The question is which biaxial strain in the (11-20) plane brings the mean nearest-neighbour distance of SiGe (P-3m1) to 2.438 Å, within 0.001 Å. Calculations with PBE in VASP 6.6.1 answer it. Runs are possible only at 0, +0.8, +1.6 and +2.4 %.

The search starts at 0 %. The result is 2.417 Å. The value so far is too low. It is known that stretching a crystal usually moves its atoms apart. This points to +1.6 %. The run there gave 2.434 Å. The last step helped but fell short. At +2.4 %, further along, the result is 2.441 Å. The results for +1.6 % and +2.4 % straddle 2.438 Å. These settings are neighbours. Neither result is close enough. +2.4 % gives the nearest value, 2.441 Å. A straight line between the two results meets the target near +2.06 %.

The runs are collected below. They are listed in the order they were carried out.

| strain (%) | mean nearest-neighbour distance (Å) |
|---|---|
| 0 | 2.417 |
| 1.6 | 2.434 |
| 2.4 | 2.441 |